Searching films that contain germanium for a specified work function

The task is to find which of 13 films that contain germanium has a work function of 4.67 eV, within 0.03 eV. The work function is calculated for one candidate at a time with r2SCAN in the unnamed plane-wave code. The mean nearest-neighbour distance of each candidate is known from earlier calculations and is listed below.

| candidate | crystal structure | film | mean nearest-neighbour distance (Å) |
|---|---|---|---|
| Zr2TaGe2(100) | P4/mbm | 10.4 Å | 2.679 |
| Ti2PdSi2Ge(010) | – | 9 Å, Pd at the surface | 2.549 |
| WGe(001) | P2_13 | 10.0 Å | 2.522 |
| TiNiGe2(100) | Pmn2_1 | 5.8 Å | 2.478 |
| ZrPtGe2(100) | Pmn2_1 | 4.1 Å | 2.620 |
| NiPtGe(100) | Pmmn | 9.8 Å | 2.354 |
| TiSiGe(001) | P2/c | 9.0 Å | 2.523 |
| ZrGeTe(100) | P4/nmm | 9.6 Å | 2.835 |
| Si3Ge2SnC2(11-20) | P3m1 | 5.4 Å | 2.056 |
| YGe3(001) | Cmcm | 9.7 Å | 2.600 |
| Ni4SiGe(010) | – | 10 Å, Ge at the surface | 2.304 |
| IrRuSiGe(110) | P4mm | 6.2 Å | 2.461 |
| Si13Ge2C5(11-20) | – | 8 Å, Ge at the surface | 1.999 |

Among films that contain germanium, a larger mean nearest-neighbour distance has in earlier results mostly gone with a smaller work function, and the choice is made accordingly. For the first candidate, ZrGeTe(100), the work function comes out as 4.40 eV. With the value too low, the next choice is YGe3(001), whose mean nearest-neighbour distance of 2.600 Å is smaller. The calculation gives 4.09 eV. Against the rule of thumb, YGe3(001) lies further from the target than the previous candidate. The mean nearest-neighbour distance is therefore not the only factor, and the search goes on. With the value too low, the next choice is Si3Ge2SnC2(11-20), whose mean nearest-neighbour distance of 2.056 Å is smaller. The calculation gives 4.82 eV. As the result lies above the target, Ni4SiGe(010) is chosen next for its larger mean nearest-neighbour distance of 2.304 Å. It yields 4.69 eV. The result agrees with the target of 4.67 eV within the tolerance, and this crystal is therefore the one that was sought.